### Looking for a crystal with a chosen mean nearest-neighbour distance among crystals that contain carbon

In this part I wanted to find out which of 8 crystals that contain carbon has a mean nearest-neighbour distance of 1.1831 Å, within 0.0400 Å. I calculated the mean nearest-neighbour distance for one candidate at a time with rVV10 in the unnamed plane-wave code.

The table below lists the mean atomic mass of each candidate, which was already known.

| candidate | mean atomic mass (u) |
|---|---|
| H4SeC9N2 (C2/m) | 14 |
| GeSn4C3 (R3m) | 73 |
| CdCN2 (R-3m) | 38 |
| PtSiSnC (P3m1) | 88 |
| H3SeC4 (P2_1/c) | 16 |
| Te2H3C4NO (P-1) | 31 |
| H7C14BrN2 (P-1) | 12 |
| CO2 (Pbcn) | 15 |

My choice was guided by a trend in earlier results for crystals that contain carbon: those with a higher mean atomic mass mostly also have a larger mean nearest-neighbour distance.

1. The first candidate I calculated was Te2H3C4NO, and its mean nearest-neighbour distance came out as 1.3786 Å.
2. Since the result was above the target, I moved to a lower mean atomic mass and tried H3SeC4 (16 u), which gave 1.2253 Å.
3. A straight line through the last two results puts the target at a mean atomic mass of about 12 u. Of the candidates left, H7C14BrN2 (12 u) comes nearest, and it gave 1.2164 Å.

This crystal is the one I was looking for, so the search ended there.